To find the strain along [11-20] under uniaxial stress that gives Li2CuN (P3m1) a mean nearest-neighbour distance of 1.9630 Å within 0.0010 Å, I ran a series of PET-MAD-S 1.6 calculations with UPET 0.3.1. I could run the calculations only at the following settings: 0, +1.5, +3 and +4.5 %.

I began at +1.5 %, which gave 1.9820 Å. The result lay above the target, and with only one run the direction was unclear. A run at +4.5 % gave 1.9631 Å. Since this value lies within the tolerance, no further runs were needed, and the search took two runs in total.